The band gap of ZnSnO2 (P2_1/m) is to be brought to 0.7 eV, within 0.1 eV, by choosing the pressure. Calculations use rev-vdW-DF2 in VASP. Only the settings 0, 5, 10 and 15 GPa are available for calculation.

At 0 GPa, the first run yields 1.1 eV. A value that is too high at the end of the range leaves only one direction open. This was the case for the first run. The next run used 10 GPa. The calculation gave 0.4 eV. From a straight line through the last two results, the target lies at about 5.7 GPa. The next run is at 5 GPa and gives 0.7 eV. This is within the tolerance. The search is complete.